The biaxial strain in the (100) plane is varied until the volume per atom of CrFeSiGe (P2_1) lies within 0.01 Å³ of 12.09 Å³. The volume per atom is obtained with PBEsol in VASP. Only the settings -0.5, 0, +0.5 and +1 % are available for calculation.

The first run, at 0 %, gives 11.93 Å³.

The search has so far given a value that is too low. We used the fact that stretching a crystal usually gives it more volume to choose the next setting. That setting is +1 %. The result is 12.09 Å³.

The target is met within the tolerance. The search ends with this run.